Search over strain along [001] under uniaxial stress for a target volume per atom in SnPbO3 (Amm2)

This search aimed to find the strain along [001] under uniaxial stress that brings the volume per atom of SnPbO3 (Amm2) to 14.56 Å³, within 0.01 Å³. All runs used PBE in CP2K 2026.2. Calculations could be set up at -3, -2, -1 and 0 % and at no other settings.

The search began at 0 %. The result was 14.76 Å³.
Because stretching a crystal usually gives it more volume and the last result was too high, the next setting followed directly: −2 %. Its run gave 14.59 Å³.
The direction was right, but the step fell short. We went further, to −3 %, and got 14.52 Å³.
No setting met the target. −3 % and −2 % are neighbours among the available settings and their results bracket 14.56 Å³, but neither was within the tolerance. The closest was −2 %, with 14.59 Å³. A straight line between the two results reaches the target at about −2.4 %.